# Crystals that contain magnesium selected by their volume per atom

Using r2SCAN in VASP, we calculate the volume per atom of 11 crystals that contain magnesium one at a time until one reaches 28.9 Å³, within 0.6 Å³. The following table gives the mean atomic mass, already available for all candidates.

| candidate | mean atomic mass (u) |
|---|---|
| MgPb3 (Cu3Au type) | 161.5 |
| MgNbVO6 (Cm) | 29.3 |
| MgSiAs2O8 (Amm2) | 27.5 |
| MgSnSeS (Pmm2) | 63.5 |
| Mg2ZnSnO4 (Cmmm) | 37.1 |
| MgZnO2 (P4/nmm) | 30.4 |
| MgZn2TeSe2 (P3m1) | 73.4 |
| MgZnCu6 (P4/mmm) | 58.9 |
| Mg3Sb (Cu3Au type) | 48.7 |
| Mg2Sc3GaO8 (R-3m) | 27.2 |
| MgSnN2 (I-42d) | 42.8 |

Within crystals that contain magnesium, earlier results link a higher mean atomic mass to a larger volume per atom in most cases, which offers a guide for the search.

1. The search starts with MgZnO2, whose volume per atom is found to be 9.5 Å³.
2. That falls short of the target, which points to a higher mean atomic mass. The next candidate is MgPb3 (161.5 u), and it yields 28.7 Å³.

That crystal meets the target within the tolerance, so the search concludes here, having taken two runs.